# Target pressure of HgS (zinc blende): determination of the uniaxial strain along z

Calculations with PBEsol in the unnamed code determine the uniaxial strain along z at which the pressure of HgS (zinc blende) comes to −0.9 GPa, within 0.1 GPa. Settings other than -3, -2.5, -2, -1.5, -1, -0.5, +0.5, +1, +1.5, +2, +2.5 and +3 % are not available.

A first run at +3 % yields −1.7 GPa.

With the value too low and given that stretching a crystal lowers the pressure in it, the next run uses +2.5 %. It gives −1.4 GPa.

A linear estimate from the last two runs puts the target near +1.67 %. The closest setting available is +1.5 %, which gives −0.9 GPa.

The target −0.9 GPa is met within the tolerance, which ends the search after three runs.